Screening crystals that contain lithium by band gap

A band gap of 0.83 eV, within 0.10 eV, is wanted from one of 12 crystals that contain lithium. Calculations with r2SCAN in GPAW test the candidates one after another. Before these calculations, each structure was relaxed with LDA. The candidates and their known mean atomic mass are as follows.

| candidate | structure | mean atomic mass (u) |
|---|---|---|
| LiAlPI | R3m | 47.95 |
| LiFeSeS | P3m1 | 43.45 |
| Li4Fe4TeSe3S4 | P3m1 | 46.49 |
| NaLiNb2O6 | R3 | 31.17 |
| Li2MnO3 | C2/m | 19.47 |
| Li5AuCl6 | C2/m | 37.03 |
| NaLiTaVO6 | R3 | 35.78 |
| Li4Fe4Te3SeS4 | P3m1 | 52.57 |
| Li8SnO6 | P6_3cm | 18.01 |
| LiAgF2 | I4_1/amd | 38.20 |
| Li2TaNbO6 | R3 | 38.37 |
| Li2TaVO6 | R3 | 34.18 |

In crystals that contain lithium, a higher mean atomic mass tends to come with a smaller band gap. Earlier results show this, and it steers the next pick.

The first calculation, for NaLiNb2O6, gives a band gap of 3.61 eV.

The value is too high. Next comes LiAlPI, whose mean atomic mass is higher, at 47.95 u. It gives 0.00 eV.

A straight line through the last two results puts the target at a mean atomic mass of about 44.09 u. The closest remaining candidate is LiFeSeS, at 43.45 u. It gives 0.00 eV.

That is too low. So we take a crystal with a lower mean atomic mass: LiAgF2, at 38.20 u. It gives 0.87 eV.

This is the crystal we looked for.